## CuI (zinc blende): adjusting the pressure to set the volume per atom

To find the pressure at which CuI (zinc blende) has a volume per atom of 25.43 Å³ (within 0.05 Å³), I ran PET-OMAD-S calculations in UPET 0.3.1. Runs are restricted to the following settings: 0, 0.5, 1 and 2 GPa.

I started at 0 GPa, which gives 26.42 Å³. So far the value is too high. The next setting follows from the fact that pressure lowers the volume per atom, which points to 0.5 GPa. Its result is 26.16 Å³. Linearly, the last two runs point to about 1.90 GPa. The nearest setting is 2 GPa, and the calculation there gives 25.45 Å³. The value is acceptably close to 25.43 Å³, so no further runs are needed.